This memo describes a search for the biaxial strain in the (11-20) plane at which SiGe (wurtzite) has a maximum zone-centre phonon frequency without LO shift of 399.13 cm⁻¹, with a tolerance of 1.00 cm⁻¹. The calculations use PBEsol in VASP. Calculations are available only at the following settings: -2.4, -1.2, 0, +1.2 and +2.4 %.

The search begins at 0 %, which gives 404.03 cm⁻¹.

The result lies above the target. To establish the direction, a second run is carried out at -1.2 %, which yields 413.68 cm⁻¹.

The last step went in the wrong direction, so the next run is made at +2.4 %, on the other side. It gives 394.06 cm⁻¹.

Drawing a straight line through the two most recent results gives an estimate of about +1.5 %. At +1.2 %, the nearest setting available, the value is 399.01 cm⁻¹.

This meets the tolerance, and the search is complete after four runs.